**Which of the hafnium-doped crystals that contain phosphorus has the substitution energy we want?**

Using r2SCAN in VASP 6.6.1, I calculate the substitution energy of 11 hafnium-doped crystals that contain phosphorus one by one until one comes to 2.271 eV, within 0.080 eV. Here is the distance to the site's neighbours of each candidate, as known from previous calculations.

| candidate | crystal structure | defect | mean distance to neighbours (Å) |
|---|---|---|---|
| Ca2Cu6P5 | I4/mmm | Hf-doped, cell of 26 atoms | 3.080 |
| Nb2AsP | Cm | Hf-doped, cell of 24 atoms | 2.625 |
| TaNbP4 | Cm | Hf-doped, cell of 36 atoms | 2.802 |
| ScP | rock salt | Hf-doped, cell of 32 atoms | 2.631 |
| YCuAsP | P4/nmm | Hf-doped, cell of 32 atoms | 2.956 |
| InP | zinc blende | Hf-doped, cell of 32 atoms | 2.516 |
| NbP | I4_1md | Hf-doped, cell of 36 atoms | 2.582 |
| YP5 | P2_1/m | Hf-doped, cell of 36 atoms | 2.833 |
| TaNbMo2P4 | Amm2 | Hf-doped, cell of 24 atoms | 2.555 |
| TaNbP2 | C2 | Hf-doped, cell of 36 atoms | 2.576 |
| TaNbAsP | Pc | Hf-doped, cell of 32 atoms | 2.615 |

Earlier results for hafnium-doped crystals that contain phosphorus show that those with a larger distance to the site's neighbours mostly have a higher substitution energy. I use this to choose the next candidate.

I begin the search with Hf-doped TaNbMo2P4 and obtain −1.387 eV. Since the value is too low, I move to Hf-doped Ca2Cu6P5, whose distance to the site's neighbours is larger at 3.080 Å. The result is 2.300 eV. It matches the target of 2.271 eV within the tolerance, so this is the crystal I was looking for.